### Screening films with (100) faces that contain molybdenum by surface energy: a guide for beginners

The task is to pick out, from 12 films with (100) faces that contain molybdenum, one that has a surface energy of 3.8 J/m² within 0.1 J/m². We calculate the surface energy for a single candidate at a time with MACE-MPA-0, run in MACE.

We can draw on earlier calculations here, since they give the mean nearest-neighbour distance of every candidate. The table that follows summarizes them.

<table>
<tr><th>candidate</th><th>crystal structure</th><th>film</th><th>mean nearest-neighbour distance (Å)</th></tr>
<tr><td>MoSiGe(100)</td><td>I4mm</td><td>11.5 Å</td><td>2.5807</td></tr>
<tr><td>NbW2Mo2(100)</td><td>C2/m</td><td>19.6 Å</td><td>2.7253</td></tr>
<tr><td>Nb2Mo3(100)</td><td>C2/m</td><td>13.0 Å</td><td>2.6827</td></tr>
<tr><td>WMo2(100)</td><td>Fmmm</td><td>4.7 Å</td><td>2.6538</td></tr>
<tr><td>Nb2W3Mo2(100)</td><td>C2/m</td><td>9.9 Å</td><td>2.7051</td></tr>
<tr><td>AlFeMo(100)</td><td>I4mm</td><td>7.1 Å</td><td>2.4764</td></tr>
<tr><td>WMo3C4(100)</td><td>Imm2</td><td>5.8 Å</td><td>2.0979</td></tr>
<tr><td>W5Mo2(100)</td><td>Fmmm</td><td>4.7 Å</td><td>2.6376</td></tr>
<tr><td>WMoN(100)</td><td>I-4m2</td><td>8.5 Å</td><td>2.0973</td></tr>
<tr><td>Mo3B2(100)</td><td>P4/mbm</td><td>12.0 Å</td><td>2.1280</td></tr>
<tr><td>Al3Ru4Mo(100)</td><td>I4/mmm</td><td>10.6 Å</td><td>2.5838</td></tr>
<tr><td>TiMoC(100)</td><td>I-4m2</td><td>4.2 Å</td><td>2.0484</td></tr>
</table>

A helpful pattern comes from earlier results for films with (100) faces that contain molybdenum: when the mean nearest-neighbour distance is larger, the surface energy is mostly higher too. We use this to decide where to look. For Nb2W3Mo2(100), the first candidate, the result is 2.9 J/m². To bring the value up toward the target, we pick a crystal with a larger mean nearest-neighbour distance, namely NbW2Mo2(100) with 2.7253 Å. It yields 3.7 J/m². This crystal therefore meets the target of 3.8 J/m² within the tolerance, and the search stops after two runs.